**Searching over biaxial strain in the (0001) plane for a target static permittivity in Al4C3 (R-3m)**

For Al4C3 (R-3m), we look for the biaxial strain in the (0001) plane that gives a static permittivity of 16.41 (within 0.20). Calculations with PBEsol in VASP 6.6.1 will tell us. The answer must come from the settings we can actually run. Those are -1.5, 0, +1.5 and +3 %, and only those.

We start at 0 %. The result is 17.20. The value is above the target. With a single point we cannot yet see the direction. We try +1.5 %. The result is 18.29. Draw a straight line through the last two runs. It reaches the target at about -1.1 %. The nearest available setting is -1.5 %. It gives 16.40. That meets the tolerance. No further runs are needed.

The runs above are summarised below. Read the table from top to bottom to follow the order of work.

| strain (%) | static relative permittivity |
|---|---|
| 0 | 17.20 |
| 1.5 | 18.29 |
| -1.5 | 16.40 |